This section looks for the strain along [0001] under uniaxial stress that gives ErSc (WC type) a density of 6.744 g/cm³, allowing a tolerance of 0.007 g/cm³. The calculations were carried out with PBEsol in VASP 6.6.1. In practice, runs were possible at the following settings and no others: -1.5, -0.75, 0, +0.75 and +1.5 %.

At +0.75 %, the first calculation gives 6.663 g/cm³. It is known that stretching a crystal usually lowers its density. As the result up to this point was too low, this pointed towards −0.75 %, which gave 6.726 g/cm³. A linear estimate based on the last two runs gives about −1.18 %. The nearest available setting is −1.5 %, and there the result is 6.763 g/cm³. No setting gave a result within the tolerance. The target of 6.744 g/cm³ lies between the results for −1.5 % and −0.75 %, which are neighbouring settings, but neither is close enough. The nearer of the two is −0.75 %, with 6.726 g/cm³, and a straight line between the two results reaches the target at about −1.11 %.

The table below lists all of the runs described above, in the order in which they were carried out.

```
strain (%)  density (g/cm³)
0.75                  6.663
−0.75                 6.726
−1.5                  6.763
```